We search for the pressure at which the lattice parameter a of NaH (rock salt) equals 4.34 Å within 0.02 Å, using PBEsol in CP2K. Runs can only be done at 0, 3, 6 and 12 GPa. Nothing in between is available.

At 0 GPa, the first calculation yields 4.76 Å. We know that pressure usually shortens the lattice parameters. With the value so far too high, the next setting to try is 6 GPa. It gives 4.51 Å. Joining the last two results by a straight line gives about 10.1 GPa for the target. At 12 GPa, the nearest setting, the result is 4.35 Å. This meets the tolerance, which ends the search after three runs.